### Crystals that contain silicon with a given minimum direct gap

The search seeks, among 14 crystals that contain silicon, one with a minimum direct gap of 0.4 eV to within 0.1 eV, calculating each candidate in turn with r2SCAN in GPAW. All structures are those obtained by prior relaxation with PBEsol. Each candidate's mean atomic mass, known in advance, is given below.

| candidate | structure | mean atomic mass (u) |
|---|---|---|
| Si3N4 | P6_3/m | 20 |
| Si3Ge | Imm2 | 39 |
| MgSiN2 | I-42d | 20 |
| SnSiO4 | I4_1/amd | 35 |
| CrSi2 | P6_222 | 36 |
| Si5Ge | I-4m2 | 36 |
| MgSiAs2 | I-42d | 51 |
| SiPbO4 | Cmmm | 50 |
| Sr2Si | antifluorite | 68 |
| Si5GeN8 | F-43m | 23 |
| GeSiC2 | R3m | 31 |
| SnSiO4 | Cmmm | 35 |
| TiSiO4 | Cmmm | 23 |
| GeSiC2 | P6_3mc | 31 |

Earlier results for crystals that contain silicon show that those with a higher mean atomic mass mostly have a smaller minimum direct gap, which guides the choice of candidates.

GeSiC2 (P6_3mc) is taken first and gives 4.1 eV. Too high, so the search turns to a higher mean atomic mass, choosing MgSiAs2 (51 u), which gives 1.5 eV. The value is too high. Sr2Si is calculated next, because its mean atomic mass of 68 u is higher. The result is 0.5 eV. It is thus the crystal sought, found after three runs.